## Tuning the minimum direct gap of SnSeS (P3m1) by pressure

At which pressure does the minimum direct gap of SnSeS (P3m1) reach 1.04 eV, within 0.01 eV? I answer this question with calculations using PBE+D3 in ABINIT 10.8.3. The atomic positions and cell shapes are those obtained by an earlier relaxation with PBE+D3(BJ). The available data are limited to the settings 0, 1, 2, 3 and 4 GPa.

The run at 0 GPa, with which I began, gives 1.17 eV. I began at one end of the range of settings, and the result there was too high. All remaining candidates lie on the opposite side, so the second run uses 1 GPa. It gives 1.08 eV. That step was in the right direction but too short. The next run, further on at 2 GPa, gives 1.03 eV. With this result inside the tolerance, no further runs are needed. The search took three runs. By interpolation, the setting that gives exactly 1.04 eV lies near 1.80 GPa.